What biaxial strain in the (001) plane brings NaPN2 (I-42d) to the wanted effective electron mass

We look for the biaxial strain in the (001) plane that brings the effective electron mass of NaPN2 (I-42d) to 0.801 mₑ, allowing a deviation of 0.010 mₑ. Each run uses GLLB-SC in GPAW 26.7.0. Before these calculations, the structures had been relaxed with PBEsol. Runs are possible at -2.4, -1.6, -0.8 and 0 % and at no other setting.

We start at −0.8 %. The result is 0.867 mₑ. The value lies above the target, but from one run we cannot tell which way to move. A run at −2.4 % gives 0.773 mₑ. A straight line through the last two runs reaches the target at about −1.92 %. The nearest available setting is −1.6 %, which gives 0.821 mₑ. The settings −2.4 % and −1.6 % are neighbours, and the target of 0.801 mₑ lies between their results, but neither result is within the tolerance. The closer of the two is −1.6 %, with 0.821 mₑ. A straight line between the two results reaches the target at about −1.93 %.

The table below lists every run described above, in the order in which it was made.

| strain (%) | electron mass (mₑ) |
|---|---|
| −0.8 | 0.867 |
| −2.4 | 0.773 |
| −1.6 | 0.821 |